Calculations with SevenNet-0+D3(BJ) in SevenNet are carried out at several values of the biaxial strain in the (010) plane until the volume per atom of HfTe5 (Cmcm) lies within 0.1 Å³ of 32.3 Å³. Results can be obtained at -2, -1, 0, +1 and +2 % and at no other setting.

At 0 %, the starting point, the result is 31.5 Å³. The search has so far produced a value that is too low. Because stretching a crystal usually gives it more volume, it proceeds to +1 %, where the result is 31.9 Å³.

The straight line through the two most recent results meets the target at about +2.0 %. The nearest possible setting is +2 %, and it gives 32.3 Å³. This falls within the tolerance of the target, so the search ends.